# Which strain along [100] under uniaxial stress gives ZnSnAsP (I2_12_12_1) the wanted minimum direct gap

The minimum direct gap of ZnSnAsP (I2_12_12_1) is to be brought to 1.094 eV (tolerance 0.008 eV) by varying the strain along [100] under uniaxial stress. Each run uses G0W0@r2SCAN in VASP 6.6.1. Before these calculations, each structure was relaxed with HSE06. Settings that can be run are limited to 0, +1.2, +2.4 and +3.6 %.

Starting at 0 %, the result is 1.147 eV. The starting setting was the end of the available range, and its value was too high. The search can move in one direction only. Next: +1.2 %, giving 1.095 eV. That meets the target 1.094 eV within tolerance. Search stopped after two runs.